The aim is to find the biaxial strain in the (11-20) plane at which CrN (WC type) has a mean nearest-neighbour distance of 2.010 Å to within 0.005 Å, using PBE in VASP 6.6.1. We can carry out calculations at -2.4, -1.2, 0, +1.2 and +2.4 %, and at no other settings.

Starting at -2.4 %, we obtain 1.976 Å. Because stretching a crystal usually moves its atoms apart, a result that is too low calls for a move towards -1.2 %. That run gives 1.996 Å. From the last two runs, a linear estimate gives roughly -0.4 %. The run at 0 %, the closest available, yields 2.019 Å. The target of 2.010 Å is bracketed by -1.2 % and 0 %, which sit next to each other among the settings. Neither result is within the tolerance. 0 % is the nearer, at 2.019 Å, and a straight line between the two reaches the target at about -0.5 %.